This section describes a search among 12 crystals of space group P-6m2 for a Young's modulus of 115.9 GPa (tolerance 10.0 GPa). Candidates were calculated sequentially with PET-OMat-S in UPET 0.3.1.

Earlier calculations provide the volume per atom for every candidate. These values are collected in the following table.

| candidate | volume per atom (Å³) |
|---|---|
| CoCuPt2 | 13.8 |
| SiSn | 27.9 |
| HfNbAl3C4 | 11.6 |
| Mn2Fe9Co | 10.2 |
| DyFeCo4 | 13.9 |
| Ni4HgGe | 13.1 |
| Mn3Fe3Si2 | 11.3 |
| CoRhRu2 | 13.1 |
| Y2Mn2N3Cl3 | 18.1 |
| Cr2AsP | 15.0 |
| Ta5MoN6 | 10.8 |
| MnFe2Pt | 12.7 |

Previous results for crystals of space group P-6m2 show a general tendency for the Young's modulus to be lower when the volume per atom is larger, and candidates were chosen with this in mind.

The first candidate is Ta5MoN6, for which the Young's modulus comes out at 512.5 GPa. This is too high, so a crystal with a larger volume per atom was chosen next: SiSn, with a volume per atom of 27.9 Å³. It gives 85.2 GPa. The value lies below the target. The next candidate, Y2Mn2N3Cl3, has a smaller volume per atom of 18.1 Å³ and yields 52.2 GPa. That Y2Mn2N3Cl3 lies further from the target than expected shows that the volume per atom is not all that matters. Since the result is too low, a candidate with a smaller volume per atom was selected, namely Cr2AsP (15.0 Å³), which gives 122.8 GPa. This is the crystal sought, identified after four runs.